We set out to find which of 10 films that contain titanium has a work function of 3.60 eV, within 0.06 eV, calculating the work function with PBEsol in Quantum ESPRESSO for one candidate at a time. Earlier calculations have already given the mean nearest-neighbour distance for every candidate, and these values are collected in the following table.

| candidate | crystal structure | film | mean nearest-neighbour distance (Å) |
|---|---|---|---|
| ZrTi2WC4(11-20) | R-3m | 6.2 Å | 2.05 |
| TiTaAl3Co(010) | Amm2 | 3.7 Å | 2.46 |
| Ti2SiGe(100) | – | 7 Å, Ti at the surface | 2.48 |
| TiMoSi2(010) | P2_1/m | 8.0 Å | 2.46 |
| Ti2CN(110) | P4/mmm | 6.4 Å | 2.08 |
| HfTiSi4(010) | Amm2 | 5.4 Å | 2.51 |
| Ti3Nb2N5(110) | I4/mmm | 6.4 Å | 2.06 |
| Zr2Ti2CN3(11-20) | R3m | 6.3 Å | 2.03 |
| ZrHfTiN3(010) | Imm2 | 4.4 Å | 2.15 |
| Ti3MoN2(010) | Imm2 | 4.2 Å | 2.00 |

Among films that contain titanium, a larger mean nearest-neighbour distance has generally gone together with a larger work function in earlier results, so the search was steered accordingly. A first calculation, for TiMoSi2(010), yielded a work function of 4.59 eV. With the value above the target, we moved to Ti2CN(110), whose mean nearest-neighbour distance of 2.08 Å is smaller, and found 3.57 eV. This is the crystal that was sought, so the search ended here after two runs.